This entry tracks a search over biaxial strain in the (001) plane for NiPtIr2Si4 (Pm). The target is a mean nearest-neighbour distance of 2.3701 Å within 0.0010 Å, and each run uses PBEsol in VASP. Available settings for the runs: -3, -2, -1 and 0 %, and no others.

Starting point 0 % yields 2.3786 Å. With the value too high and the fact that stretching a crystal usually moves its atoms apart, −1 % is the next setting to run. It yields 2.3731 Å. Fitting a straight line to the last pair of runs points to about −1.5 %. At −2 %, the nearest setting on offer, the result is 2.3676 Å. No setting meets the tolerance. −2 % and −1 % are neighbours and bracket 2.3701 Å, yet both miss. The nearer one is −2 %, with 2.3676 Å. Linear interpolation puts the target at roughly −1.5 %.

For reference, here are the runs above in the sequence they were carried out.

| strain (%) | mean nearest-neighbour distance (Å) |
|---|---|
| 0 | 2.3786 |
| −1 | 2.3731 |
| −2 | 2.3676 |